## Strain along [110] under uniaxial stress required for a target mean nearest-neighbour distance in MgO (rock salt)

Task: find the strain along [110] under uniaxial stress at which the mean nearest-neighbour distance of MgO (rock salt) reaches 2.115 Å, within 0.001 Å. Calculations with vdW-DF-C09 in SIESTA 5.4.2 answer this. Only the following settings are available for runs: 0, +1.2, +2.4 and +3.6 %.

The search begins at +2.4 %, with a result of 2.109 Å.
The result falls short of the target. A second run at 0 %, to find the direction, gives 2.121 Å.
A straight-line estimate gives about +1.2 %. The nearest setting, +1.2 %, yields 2.115 Å.
With this result inside the tolerance, the search ends. It took three runs.